We search for the pressure that brings the mean nearest-neighbour distance of Fe3SO6 (R3) to 1.761 Å, within 0.001 Å, using PBEsol calculations in GPAW 26.7.0. The available settings are limited to 0, 5, 10 and 15 GPa.

Starting at 0 GPa, the result is 1.756 Å. With the value of the first run too low at the extreme setting, the search can proceed in one direction only. It continues with 10 GPa, giving 1.770 Å. A linear estimate from the last two runs gives about 3.6 GPa. The closest setting available is 5 GPa, which yields 1.761 Å. The result meets the target of 1.761 Å within tolerance, so the search stops here, after three runs.